We had 12 crystals of space group P-4m2 that contain sulfur and wanted one with a minimum direct gap of 3.12 eV, give or take 0.10 eV. Each candidate took its own PBE calculation in FLEUR MaX-R8.1, one after the other. The geometries came from an earlier relaxation with PBEsol. For every candidate the mean atomic mass was on hand from the start, listed in the table below.

```
candidate  mean atomic mass (u)
Zn2SeS                    60.45
Cd6SeS5                   76.14
CdZnS2                    60.48
Cd4TeS3                   84.18
Cd2SeS                    83.96
Mg2TeS                    52.07
Zn4TeS3                   60.66
ZnBeS2                    34.63
ZnHgS2                    82.52
KLiH2S2                   18.70
CdHgS2                    94.28
MgHgS2                    72.25
```

Earlier results for crystals of space group P-4m2 that contain sulfur showed that those with a higher mean atomic mass mostly had a smaller minimum direct gap. We used that to guide the choice. The search began with ZnHgS2, at 0.59 eV. The value was too low. Next came KLiH2S2, a crystal with a lower mean atomic mass (18.70 u), and it gave 3.12 eV. That matched 3.12 eV, which made this the crystal we had been after.